To find a crystal with a band gap of 0.766 eV (within 0.040 eV) among 10 crystals that contain indium, I ran r2SCAN calculations in VASP, one candidate after another. Bear in mind that the structures were relaxed with a different method, PBE, before these runs. For guidance, the table below gives the known mean atomic mass of each candidate.

\begin{tabular}{lrr}
\hline
candidate & structure & mean atomic mass (u) \\
\hline
AlGa2InSe6 & Cm & 75.5 \\
In3Pt2 & P-3m1 & 146.9 \\
YInCu2 & Heusler & 82.7 \\
AlInTe3 & P6\_3/mmc & 104.9 \\
GaInBiAs & P3m1 & 117.1 \\
GaInAsP & Pmc2\_1 & 72.6 \\
GaIn3Bi4 & P-43m & 156.3 \\
Ga2InN3 & Cmc2\_1 & 49.4 \\
YGaIn2N4 & Cm & 55.5 \\
Al3In2As3P2 & R3m & 59.7 \\
\hline
\end{tabular}

Among crystals that contain indium, a higher mean atomic mass usually goes with a smaller band gap, at least in earlier results. That steered which candidates I picked.

1. I started with GaInBiAs, which came out at 0.000 eV.
2. The value falls short, which calls for a lower mean atomic mass. Al3In2As3P2, with 59.7 u, gave 1.251 eV.
3. A straight line through the last two results puts the target at a mean atomic mass of about 82.0 u. Of those left, YInCu2 comes nearest with 82.7 u, and it gave 0.000 eV.
4. Going by a straight line through the last two results, the target should lie at a mean atomic mass near 68.6 u. I chose GaInAsP (72.6 u), the closest of those not yet tried, and got 0.742 eV.

This crystal fits the target, so no further candidates needed checking.